# Identification of a crystal with a prescribed shear modulus among crystals that contain tungsten

Calculations with PET-OMat-S in UPET are performed on one candidate at a time to find which of 10 crystals that contain tungsten has a shear modulus of 38.5 GPa, within 3.0 GPa.

For each candidate, the formation energy obtained in earlier calculations is given in the table below.

| candidate | formation energy (eV/atom) |
|---|---|
| HfTi2W3N6 (P3m1) | -0.8708 |
| TiAlWC (P6_3mc) | -0.5006 |
| TiNi4W (F-43m) | -0.1334 |
| W5Te8 (P-3m1) | 0.3722 |
| WMoN2 (I4mm) | -0.2311 |
| Al6Pt6W (Cm) | -0.6348 |
| Ta3W2MoN6 (P3) | -0.7837 |
| Zr7WN8 (P-3m1) | -1.2869 |
| HfVW2Si4 (Pmm2) | -0.1812 |
| HfWMoC2 (R3m) | -0.2694 |

In earlier results for crystals that contain tungsten, crystals with a higher formation energy were mostly found to have a lower shear modulus, and this was taken into account in choosing the next candidate.

The search is begun with HfWMoC2, giving 123.0 GPa. To lower the result, a crystal with a higher formation energy is selected: W5Te8 (0.3722 eV/atom). Its calculation yields 36.8 GPa. This crystal meets the target within the tolerance and is thus the one being looked for.